Volume per atom of crystals that contain selenium: search for a target value

The aim was to find which of 11 crystals that contain selenium had a volume per atom of 25.01 Å³, within 0.20 Å³. The volume per atom was calculated for one candidate at a time with PET-OMat-S in UPET.

Each candidate's mean atomic mass, known beforehand, is given in the table below.

| candidate | mean atomic mass (u) |
|---|---|
| CaY2TeSe3 (Pm) | 83.20 |
| HfSnSe4 (P-4m2) | 102.18 |
| ScGaCu2Se4 (I-4) | 69.71 |
| NaLi2TiCuSe4 (P-42m) | 51.57 |
| Zn6TeSe3S2 (Cm) | 68.41 |
| Cd3TeSe2 (P-3m1) | 103.80 |
| KBiP2Se6 (P2_1) | 78.39 |
| Ti3Se2O4 (C2) | 40.62 |
| Ni3SeO6 (R3) | 35.10 |
| Pb6TeSe2S3 (P2/m) | 135.41 |
| Zn3CdTeSe3 (Pmm2) | 84.13 |

The choice was guided by earlier results for crystals that contain selenium, in which a higher mean atomic mass mostly went with a larger volume per atom.

First, Zn3CdTeSe3 was calculated: 26.59 Å³. Too high, so the search moved to a lower mean atomic mass, choosing KBiP2Se6 at 78.39 u. It gave 29.25 Å³. Against the rule of thumb, KBiP2Se6 took the result further from the target. The mean atomic mass was clearly not the only factor, and the search continued. Since the value exceeded the target, NaLi2TiCuSe4, with its lower mean atomic mass of 51.57 u, was taken next, giving 25.12 Å³. Its result matched 25.01 Å³ within the tolerance, which made it the crystal looked for.